Selecting one of the films that contain silicon by its minimum direct gap

The aim is to find, among 10 films that contain silicon, one whose minimum direct gap is 0.60 eV within 0.10 eV. Candidates are done one at a time, with PBEsol in VASP. The mean nearest-neighbour distance of each candidate is known from earlier calculations. The table lists it.

```
candidate        crystal structure    film  mean nearest-neighbour distance (Å)
Zn2SiO4(110)                 I-42d   5.0 Å                               1.7043
MgSiO3(001)                   C2/c   9.8 Å                               1.6874
MgSiN2(010)                 Pna2_1   6.5 Å                               1.7745
HfSiC2(11-20)               P6_3mc   8.4 Å                               1.9080
MoSi3C4(11-20)                P3m1   4.6 Å                               1.8360
Cu2SiSeS2(010)                Imm2   5.5 Å                               2.1716
Si2CN4(100)                   Aea2  13.8 Å                               1.4860
ZnSiSbAs(11-20)                R3m   8.2 Å                               2.3976
Si4GeC3(010)                    Cm   6.4 Å                               1.8947
SiO2(001)                 P4_12_12   5.2 Å                               1.5724
```

Earlier results on films that contain silicon give a trend. Where the mean nearest-neighbour distance is larger, the minimum direct gap is mostly smaller. The choice of candidate follows it.

First comes Si2CN4(100), with a minimum direct gap of 3.74 eV. That is too high. The next candidate has a larger mean nearest-neighbour distance. It is Cu2SiSeS2(010), at 2.1716 Å, and it gives 0.72 eV. The result lies above the target. Next is ZnSiSbAs(11-20), with a larger mean nearest-neighbour distance of 2.3976 Å. It gives 0.63 eV. This crystal meets the target of 0.60 eV. The search stops here.